### Candidate selection for a required formation energy among crystals of four elements

We require a crystal, from 12 crystals of four elements, whose formation energy is −2.417 eV/atom (tolerance 0.090 eV/atom). Each candidate is calculated in turn with VASP 6.6.1 at the PBEsol level.

Values of mean nearest-neighbour distance from earlier calculations are available for all candidates and are given here.

| candidate | mean nearest-neighbour distance (Å) |
|---|---|
| MgCdCuO3 (P3m1) | 2.013 |
| HfTi2CN2 (I4/mmm) | 2.110 |
| MnCoOsSi (F-43m) | 2.493 |
| Ca2Mg4Te3S3 (C2/m) | 2.703 |
| Sc2GaInO6 (Cm) | 1.997 |
| ZrHfVN3 (I4mm) | 2.146 |
| HfTi2NbO8 (C222) | 1.976 |
| KMgBO3 (P6_3/mmc) | 1.722 |
| LiLu4ScS8 (F-43m) | 2.500 |
| Mg4ZnCdO6 (P1) | 1.986 |
| TiAlFeCo (F-43m) | 2.484 |
| TiAl8CoCu2 (P422) | 2.504 |

Past results for crystals of four elements suggest that a larger mean nearest-neighbour distance mostly means a higher formation energy, and this is used to guide the search.

1. The first calculation, for MnCoOsSi, yields −0.308 eV/atom.
2. Since the value is too high, the search moves to a smaller mean nearest-neighbour distance and takes KMgBO3 (1.722 Å), which yields −2.453 eV/atom.

This crystal meets the requirement, and no further candidates need checking.